Matching a target band gap within a set of crystals of space group P-4m2

The task is to identify, among 11 crystals of space group P-4m2, a crystal whose band gap equals 1.63 eV within 0.10 eV. Calculations are performed with GLLB-SC in GPAW for one candidate at a time. All calculations start from crystal structures that had been relaxed beforehand with PBE.

The table below gives the known mean atomic mass of all candidates.

| candidate | mean atomic mass (u) |
|---|---|
| Zn2TeSe | 84.3 |
| GaInN2 | 53.1 |
| HfSnC2 | 80.3 |
| HfTiO4 | 48.4 |
| Zn2TeS | 72.6 |
| Si5Ge6Sn | 57.9 |
| Si3GeO8 | 23.7 |
| ZrHf2TiO8 | 52.0 |
| B2SbAs | 54.6 |
| MgZn5O6 | 37.3 |
| MgCdTe2 | 98.0 |

In earlier results for crystals of space group P-4m2, those with a higher mean atomic mass have mostly shown a smaller band gap, and the selection of candidates relies on this. For HfSnC2, with which the search opens, the result is 1.51 eV. This is too low, so the next candidate should have a lower mean atomic mass. We choose Zn2TeS, whose mean atomic mass is 72.6 u, and obtain 1.69 eV. With this value inside the tolerance, the crystal sought has been found, and the search ends after two runs.